The question is at which pressure the longitudinal speed of sound of ZnS (wurtzite) reaches 5.564 km/s, within 0.020 km/s. Calculations with PET-OMAD-S in UPET answer it. No settings other than 0, 2.5, 5 and 7.5 GPa were accessible to the calculations.

At 7.5 GPa, the first run yields 5.796 km/s. The first run, at the extreme end of the available settings, gives a value above the target, so only the settings on one side remain. The next is 2.5 GPa, which gives 5.553 km/s. The result meets the target of 5.564 km/s within the tolerance, so the search stops here. By interpolation between the runs, the setting for exactly 5.564 km/s is about 2.73 GPa.